### Setting the in-plane stress of ZnCu2O4 (I4_1/a) by varying the biaxial strain in the (110) plane

We look for the biaxial strain in the (110) plane that brings the in-plane stress of ZnCu2O4 (I4_1/a) to 0.930 GPa, allowing a tolerance of 0.200 GPa. The calculations use PBEsol in the unnamed code. Since calculations could be done at -1, -0.5, +0.5 and +1 % only, the question must be answered among these values.

At -1 %, the starting point, the result is -1.640 GPa. Because more stretching needs more tensile stress and the current value is too low, the search moves to -0.5 %. The result there is -0.806 GPa. The linear estimate from the last two runs is about +0.54 %. The nearest setting we can use is +0.5 %, giving 0.834 GPa. We have thus reached 0.930 GPa within the tolerance, and the search finishes here.

Here, in the order they were made, are all the runs discussed above.

```
strain (%)	in-plane stress (GPa)
-1	-1.640
-0.5	-0.806
0.5	0.834
```